The elastic constant C12 of 9 crystals of space group Fm-3m is calculated one by one with LDA (unnamed code) until one reaches 130.8 GPa within 5.0 GPa. Earlier calculations give the following formation energy for the candidates.

\begin{tabular}{lr}
\hline
candidate & formation energy (eV/atom) \\
\hline
CaSiF6 & -3.756 \\
La2MnCoO6 & -2.787 \\
La2MnRuO6 & -2.627 \\
LiAg7 & -0.077 \\
BaLaTi2O6 & -3.579 \\
Zn6SnO8 & -1.593 \\
CoPt7 & -0.013 \\
LiPt7 & -0.260 \\
La2MnFeO6 & -2.838 \\
\hline
\end{tabular}

Guide for the search: in earlier results for crystals of space group Fm-3m, elastic constant C12 mostly rises with formation energy, a higher formation energy going with a higher elastic constant C12. Began with CaSiF6, which gives 15.3 GPa. To bring the result up, LiPt7 is calculated next, with a higher formation energy of −0.260 eV/atom. It gives 221.9 GPa. Linear estimate puts the formation energy at about −1.802 eV/atom, so Zn6SnO8 (−1.593 eV/atom) is next. It gives 137.8 GPa. Above target. The next candidate, La2MnRuO6, has a lower formation energy of −2.627 eV/atom and returns 128.4 GPa. That meets the target of 130.8 GPa, so this crystal is the one looked for. Stopped after four runs.